In this exercise we look for the pressure at which SiC (R3m) has a volume per atom of 9.882 Å³, within 0.040 Å³. The calculations are done with PBEsol in Quantum ESPRESSO. We are restricted to the settings 0, 5, 10 and 20 GPa, and no other runs can be performed.

Starting at 0 GPa, we find 10.330 Å³. So far the value is too high. Since pressure lowers the volume per atom, the next setting should lie on the side that corrects this, and we therefore try 5 GPa, which gives 10.110 Å³. A linear estimate from the last two points puts the target at roughly 10.2 GPa, so the next run is at 10 GPa, the nearest setting we can use. It yields 9.910 Å³. This falls within the tolerance, and with it the search ends after three runs in all.

The following table brings the runs together in the order in which they were made, so the steps of the exercise can be followed at a glance.

| pressure (GPa) | volume per atom (Å³) |
|---|---|
| 0 | 10.330 |
| 5 | 10.110 |
| 10 | 9.910 |